Using PBEsol in VASP, we searched for the pressure at which the volume per atom of InNi2 (P6_3/mmc) equalled 13.339 Å³ within 0.020 Å³. Calculations were limited to the settings 0, 1.5, 3, 4.5 and 6 GPa.

A first run was made at 0 GPa. It gave 13.457 Å³. The result so far was too high. Since pressure lowers the volume per atom, the next run used 1.5 GPa, which gave 13.333 Å³. The run at 1.5 GPa gave 13.333 Å³, which was within the tolerance, so the search ended there. Interpolating between the runs, exactly 13.339 Å³ would have been reached at about 1.43 GPa.